## Search over strain along [010] under uniaxial stress for a target volume per atom of Al2InSbAs2 (Imm2)

The task was to determine at which strain along [010] under uniaxial stress Al2InSbAs2 (Imm2) has a volume per atom of 26.54 Å³ to within 0.01 Å³. I answered it with PET-OMAD-S runs in UPET. In this setup, runs are possible only at -0.8, 0, +0.8 and +1.6 %.

The first run, at 0 %, gave 26.36 Å³. The last value was too low. Because stretching a crystal usually gives it more volume, I chose +0.8 % for the next run, and it gave 26.45 Å³. A straight line through the last two runs reaches the target at about +1.60 %. The nearest available setting is +1.6 %, which gave 26.54 Å³. The result lies within the tolerance of the target, so no further runs are needed.

Below I list the complete set of runs described so far, ordered as they were made.

```
strain (%)  volume per atom (Å³)
0                          26.36
0.8                        26.45
1.6                        26.54
```